We search for the strain along [0001] under uniaxial stress that gives CdHgTeS (P3m1) a volume per atom of 29.83 Å³ within 0.02 Å³. The volume per atom is calculated with PBEsol in VASP. Only the settings -1.2, 0, +1.2 and +2.4 % are available for calculation.

The search starts at +1.2 %, which gives 29.71 Å³.

The last result was too low. The relevant physical fact is that stretching a crystal usually gives it more volume. Accordingly, +2.4 % was chosen next. This run gave 29.84 Å³. The deviation from 29.83 Å³ is within the tolerance. In total, the search took two runs.